The band gap of SiO2 (P4_12_12) is to be brought to 7.31 eV (tolerance 0.01 eV) by varying the biaxial strain in the (001) plane. Each run uses HSEsol in VASP 6.6.1. Geometries come from an earlier relaxation with PBEsol. Runs can be set up at 0, +1.2, +2.4 and +3.6 %. Intermediate settings are not possible.

First run at 0 %: 7.36 eV.

The starting setting was the end of the available range, and its value was too high. The search can move in one direction only. Next: +1.2 %, giving 7.31 eV. Search complete after two runs: +1.2 %, with 7.31 eV.